### Status of the search among crystals of space group R3m for a wanted mean nearest-neighbour distance

The question is which of 11 crystals of space group R3m has a mean nearest-neighbour distance of 2.0703 Å, within 0.0300 Å. I answer it by calculating the candidates one after another with PBEsol in the unnamed plane-wave code.

The following table lists the known mean atomic mass for each candidate.

| candidate | mean atomic mass (u) |
|---|---|
| AlGaIn2Cd2O8 | 48.51 |
| HfTiSi | 84.81 |
| Al5Sb2P3 | 47.14 |
| Sn3CO8 | 41.34 |
| Be2Pb2AsP3 | 75.03 |
| GaIn6P7 | 69.68 |
| ZnAlSeN | 46.34 |
| RbLuAsI | 115.56 |
| Mg2BeCd2Te5 | 92.04 |
| NbSiC2 | 36.25 |
| Sn4Te3S5 | 84.83 |

Among crystals of space group R3m, earlier results show that a higher mean atomic mass mostly goes with a larger mean nearest-neighbour distance. I let this guide which candidate to try.

The first candidate is Al5Sb2P3, with a mean nearest-neighbour distance of 2.4391 Å. The value is above the target. I therefore chose NbSiC2, with its lower mean atomic mass of 36.25 u, and got 1.9537 Å. Drawing a straight line through the two latest results suggests a mean atomic mass of roughly 38.87 u. The closest remaining crystal is Sn3CO8, at 41.34 u, which yields 1.6758 Å. The result for Sn3CO8 moved away from the target, against the rule of thumb, so the mean atomic mass is not all that counts. I continue the search. Since the result is too low, I moved to ZnAlSeN, whose mean atomic mass is higher at 46.34 u. The result is 2.0799 Å. With this result, I have found the crystal I was looking for, after four runs.